Question: which biaxial strain in the (001) plane gives LaYTa2O8 (P2) a density of 7.342 g/cm³, within 0.010 g/cm³? It is answered by runs with SevenNet-l3i5 in SevenNet 0.13.0. Results can be obtained for 0, +0.8, +1.6 and +2.4 %, and for no other settings.

To begin, 0 % is tried, giving 7.413 g/cm³. So far the result is too high, and stretching a crystal usually lowers its density. This points to +1.6 % as the next setting. It gives 7.262 g/cm³.

Next comes +0.8 %, the available setting nearest to +0.75 %, where a straight line through the last two runs reaches the target. It gives 7.337 g/cm³. That result is close enough to the target of 7.342 g/cm³, and the search stops after three runs.